Among 9 films that contain lanthanum, a crystal with a density of states near the Fermi level of 0.341 states/eV per atom is sought, within a tolerance of 0.020 states/eV per atom. Each candidate is calculated in turn, with r2SCAN in the unnamed plane-wave code. The mean nearest-neighbour distance of each candidate is known from earlier calculations and is listed below.

```
candidate,crystal structure,film,mean nearest-neighbour distance (Å)
LaAlSi2(11-20),P-3m1,10.4 Å,2.61
LaY(11-20),R3m,3.7 Å,3.43
Sr2La3C10(110),–,"14 Å, Sr at the surface",1.73
La3InCu6Au2(110),–,"7 Å, Au at the surface",2.72
La3ScGe3(11-20),P-6m2,7.0 Å,2.84
LaTiAl4(11-20),P6/mmm,6.7 Å,2.75
La2InNi2(100),P4/mbm,11.3 Å,2.68
La2Ni2Sn(100),P4/mbm,11.2 Å,2.67
LaIrGe3(100),I4mm,6.7 Å,2.58
```

Previous results for films that contain lanthanum point to a common tendency, namely that a larger mean nearest-neighbour distance mostly accompanies a higher density of states near the Fermi level. This informs the choice.

First, La2InNi2(100) was calculated, giving 0.770 states/eV per atom. Too high. Following the rule of thumb, LaIrGe3(100) was chosen next for its smaller mean nearest-neighbour distance of 2.58 Å, and it gave 0.338 states/eV per atom. This identifies the crystal in question, and no further candidates were examined.